**Matching a target formation energy among crystals that contain lithium**

Among 11 crystals that contain lithium, which one reaches a formation energy of -0.6513 eV/atom, within 0.0700 eV/atom? Calculations with r2SCAN in the unnamed code go through them one at a time. Each candidate's volume per atom is available from earlier work, summarised here:

| candidate | structure | volume per atom (Å³) |
|---|---|---|
| Li2YSbTe2Se2 | P2/m | 26.358 |
| Li2In2Ag | R3m | 19.023 |
| Li2HCl | R-3m | 13.153 |
| Li9BiSb2 | Immm | 17.938 |
| LiAg2Sn | P4_2/mmc | 18.336 |
| Li2GaInO4 | C2/m | 9.923 |
| Li2La2Si3O10 | I4/mmm | 10.354 |
| Li2PdS2 | Immm | 18.309 |
| Ba2LiRuO6 | Fm-3m | 13.063 |
| Li2MgBi | P4/mmm | 20.944 |
| LiAgO | R3m | 11.857 |

Among crystals that contain lithium, a larger volume per atom has mostly gone with a higher formation energy in earlier results. That is used here to pick candidates. The first candidate is LiAgO, with a formation energy of -0.8905 eV/atom. Below target. Next is Li2HCl, chosen for its larger volume per atom (13.153 Å³), and it gives -1.1719 eV/atom. The result for Li2HCl moved away from the target, against the rule of thumb, so volume per atom is not all that counts. The search goes on. Since the value falls short, we turn to Li9BiSb2, with a larger volume per atom of 17.938 Å³. The result is -0.6955 eV/atom. This crystal fits the target, and the search ends here.